Using PET-MAD-S 1.6 in UPET, we look for the pressure at which K3NaS2O8 (P-3m1) has a mean nearest-neighbour distance of 1.769 Å, give or take 0.003 Å. We can only run the calculation at 0, 2.5, 5, 7.5 and 10 GPa.

We start at 0 GPa, which gives 1.804 Å. So far the result is too high. We know that pressure usually brings the atoms closer together, and that points the search toward 5 GPa. The run with 5 GPa gave 1.769 Å. That is inside the tolerance for a target of 1.769 Å, so we stop after two runs.